Which of 10 single layers has an electron affinity of 3.905 eV, within 0.060 eV? The electron affinity is calculated with RPBE in GPAW 26.7.0, one candidate at a time. Before these calculations, the structures were relaxed with PBEsol.

Earlier calculations give the following band gap for each of the candidates.

| candidate | band gap (eV) |
|---|---|
| CrSnTe3 | 0.22 |
| CrGeTe3 | 0.28 |
| CrSiTe3 | 0.44 |
| AlN | 3.65 |
| Hf2SnO6 | 3.62 |
| Mo2SeS3 | 1.71 |
| PtSnS4 | 1.30 |
| ZrMoS4 | 0.00 |
| Hf2TiS6 | 0.61 |
| ZrSeS | 0.68 |

Since earlier results for single layers show that those with a larger band gap mostly have a smaller electron affinity, the band gap of each candidate offered a guide to where its electron affinity would lie.

The first result is that of PtSnS4: 4.705 eV.

This is above the target, and Mo2SeS3 is chosen next for its larger band gap of 1.71 eV. It yields 3.914 eV.

This is the crystal sought, since its result meets the target of 3.905 eV.